# Finding the strain along [010] under uniaxial stress that gives Sc3AlO6 (Cm) a target transverse strain

We look for the strain along [010] under uniaxial stress at which Sc3AlO6 (Cm) has a transverse strain of -0.342 %, within 0.030 %, using rigid-ion Morse calculations in LAMMPS. Calculations are available only at the following settings: -1.6, -0.8, +0.8 and +1.6 %.

A first calculation at +0.8 % yields -0.171 %. The value so far is too high. Since a crystal that is stretched in one direction usually shrinks across it, the next run moves to +1.6 %, which gives -0.338 %. Here the result meets the tolerance, and the search ends.